The task: find the biaxial strain in the (001) plane at which CuO (P4_2/mmc) has an in-plane stress of −3.22 GPa, give or take 0.50 GPa. Calculations with PBEsol, run in VASP, will answer it. Keep in mind that runs can only be done at the following settings: -2.4, -1.2, +1.2 and +2.4 %.

The first calculation, at +2.4 %, gives 4.56 GPa. So far the value is too high. Since more stretching needs more tensile stress, the next setting should lie on the side this points to, so we try −1.2 %. It gives −2.37 GPa. Since the last step helped but did not go far enough, we continue to −2.4 %, which yields −4.78 GPa. Here no available setting hits the target. Between −2.4 % and −1.2 %, two neighbours, the results fall on either side of −3.22 GPa, and both miss the tolerance. The nearest result comes from −1.2 %: −2.37 GPa. A straight-line estimate puts the target at about −1.6 %.